We determine the thickness of a film with (11-20) faces at which the mean nearest-neighbour distance of ScAlN2 (R3m) reaches 1.8946 Å to within 0.0010 Å, using r2SCAN calculations in VASP. The search is restricted to the discrete settings 6.6, 8.2, 9.8 and 11.5 Å.

The search begins at 9.8 Å, where the value is 1.9128 Å. This exceeds the target, and a single run does not indicate the direction of change, so a second run is performed at 8.2 Å, giving 1.9099 Å. Moving further in the same direction, to 6.6 Å, is required, as the last step did not go far enough. The result is 1.8939 Å. As this matches 1.8946 Å within the tolerance, the procedure is complete after three runs.